**Matching a target elastic constant C12 within crystals of four elements**

Goal: among 13 crystals of four elements, one with an elastic constant C12 of 46 GPa, within 4 GPa. Candidates run one by one with MACE-MPA-0 in MACE. Volume per atom for each candidate, from earlier calculations:

```
candidate    structure  volume per atom (Å³)
Zn2Ni3Pd3N2       P4mm                12.428
FeNi2PO6            R3                 9.409
LiAu2Sn2Pb         R3m                25.026
Mg3Zn2CuO6        P3m1                12.172
AlGa2Sb2As        P3m1                27.445
ZrNbCrN3          P3m1                10.467
AlGa3SbN3         P3m1                15.396
Zn5PbSe3S3        P3m1                24.173
Sr2MgBiO6        Fm-3m                14.375
LaYCu2Sb4         P4mm                24.173
Fe2Co6NiSi3     I4/mmm                10.956
NbCrSiC            R3m                12.453
LaLuAl2O6        P-3m1                12.477
```

Earlier results for crystals of four elements show that those with a larger volume per atom mostly have a lower elastic constant C12. This guides the choice.

Beginning with Sr2MgBiO6, the result is 60 GPa.

To bring the result down, AlGa3SbN3 was tried, having a larger volume per atom of 15.396 Å³. It gives 77 GPa.

AlGa3SbN3 moved away from the target, against the rule of thumb, so volume per atom is not all that counts. The search continues. To bring the result down, Zn5PbSe3S3 was tried, having a larger volume per atom of 24.173 Å³. It gives 48 GPa.

This crystal lies within tolerance of the target, and the search is complete.